**Looking through crystals that contain iron for the required density of states near the Fermi level**

My aim is a crystal among 16 crystals that contain iron with a density of states near the Fermi level of 1.062 states/eV per atom, give or take 0.030 states/eV per atom. I run PBEsol calculations in GPAW 26.7.0 for one candidate after another.

Here is the mean atomic mass of every candidate, known in advance.

```
candidate,structure,mean atomic mass (u)
FeCo2NiB2,Fmm2,42.3
NbFeSn2O6,P4/mmm,48.2
CrFeP2,P-3m1,42.4
Fe3Sn,Fm-3m,71.6
Mg2TaFeO6,Fm-3m,38.1
InFeCuMo,P4mm,82.5
CaFe2AsP,I4mm,51.5
CrFeB4,P-6m2,25.2
FeCu2MoSb2,P4mm,87.1
FeCoPd,I4mm,73.7
Fe3Co,Pmm2,56.6
Mn3Fe4,R-3m,55.5
InFePN,Pmm2,53.9
Fe3Pd,C2/m,68.5
MnFeCo3Pd3,P4mm,75.9
Fe3CoNiPd,P4mm,65.3
```

I used a trend from earlier results for crystals that contain iron. Those with a higher mean atomic mass mostly also have a higher density of states near the Fermi level. The first candidate is MnFeCo3Pd3, with a density of states near the Fermi level of 1.016 states/eV per atom. Since the result is too low, I moved to InFeCuMo, whose mean atomic mass is higher at 82.5 u. The result is 0.799 states/eV per atom. The rule of thumb failed for InFeCuMo, whose result moved away from the target. The mean atomic mass alone does not settle it, so the search continues. Since the result is too low, I moved to FeCu2MoSb2, whose mean atomic mass is higher at 87.1 u. The result is 1.076 states/eV per atom. I therefore ended the search here, since this is the crystal I set out to find.